At which pressure does the band gap of Y2GaInO6 (P-6m2) reach 2.399 eV, within 0.020 eV? Calculations with LDA in CP2K 2026.2 answer this. These calculations start from structures that had been relaxed with PBEsol, not with the method used for the values themselves. Calculations are available only at the following settings: 0, 4, 8, 12 and 16 GPa.

The search begins at 0 GPa, where the result is 2.258 eV.

Since the first run already sat at one end of the range of settings and its value was too low, the remaining candidates all lie on one side of it. Of these, 8 GPa comes next, and it gives 2.517 eV.

Taking the last two runs and joining them with a straight line, we expect the target at roughly 4.4 GPa. The closest available setting, 4 GPa, gives 2.394 eV.

This lies close enough to the target, and we stop here.